# Which of the crystals of space group P-3m1 has the wanted electronic permittivity

Among 10 crystals of space group P-3m1, which has an electronic permittivity of 4.210? We accept a deviation of 0.200. The electronic permittivity comes from PBEsol calculations in the unnamed code, one candidate at a time. Each candidate's minimum direct gap, taken from earlier calculations:

```
candidate   minimum direct gap (eV)
Y2O3                            4.6
Rb4TaGaF12                      4.3
Rb4NbGaF12                      3.4
Ba3ZrSn2O9                      3.1
Y2S3                            1.9
Ba3Zr2HfO9                      3.4
Ca2ZnO3                         3.3
SrMg2F6                         6.4
Cs5RbI6                         3.9
Y2Se3                           1.5
```

A guide for crystals of space group P-3m1: when the minimum direct gap is larger, the electronic permittivity is mostly lower. Earlier results show this. First comes Y2S3, with a result of 7.449. The value is too high. Next comes Cs5RbI6, whose minimum direct gap is larger, at 3.9 eV. It gives 2.877. The last two results, joined by a straight line, point to a minimum direct gap of about 3.3 eV. Nearest among the remaining crystals is Ca2ZnO3, with 3.3 eV. Its result is 4.322. This crystal fits. No further candidate is needed.